## Si3N4 (Fd-3m) and its formation energy: a scan of share of Si replaced by Ge

The aim is to find the share of Si replaced by Ge at which the formation energy of Si3N4 (Fd-3m) reaches -0.534 eV/atom, to within 0.050 eV/atom. This is determined from calculations with MACE-MPA-0 in MACE 0.3.16. Calculations are available only at 0, 16.7, 50, 83.3 and 100 %.

The first run, at 100 %, gives 0.018 eV/atom. With the first result too high at an end of the range, only one side of the settings was left to try. Setting 83.3 % came next and yielded -0.155 eV/atom. The last two runs, joined by a straight line, reach the target at approximately 47 %. The next run is therefore at 50 %, which gives -0.530 eV/atom. This lies within the tolerance, so the search ends here.

The runs discussed, in the order in which they were done:

\begin{tabular}{lr}
\hline
share replaced (\%) & formation energy (eV/atom) \\
\hline
100 & 0.018 \\
83.3 & -0.155 \\
50 & -0.530 \\
\hline
\end{tabular}